### Finding the biaxial strain in the (100) plane that gives AlGa5As2P4 (Cm) the wanted minimum direct gap

The aim here is to find the biaxial strain in the (100) plane at which AlGa5As2P4 (Cm) has a minimum direct gap of 1.266 eV, to within 0.008 eV, using PBEsol in VASP 6.6.1. The choice is restricted to the settings -4.5, -3, -1.5 and 0 %, since runs are possible at these values only.

At 0 %, the starting point, the result is 1.311 eV. Next came −1.5 %, which gave 1.309 eV. It was chosen because the first run, made at the outermost setting, had produced a value that was too high, leaving only the settings on one side. That moved toward the target without reaching it, so the next run goes further, to −3 %, and gives 1.261 eV. That is within the tolerance, so the search stops here.

The table below lists all of these runs in the order in which they were made.

```
strain (%)	minimum direct gap (eV)
0	1.311
-1.5	1.309
-3	1.261
```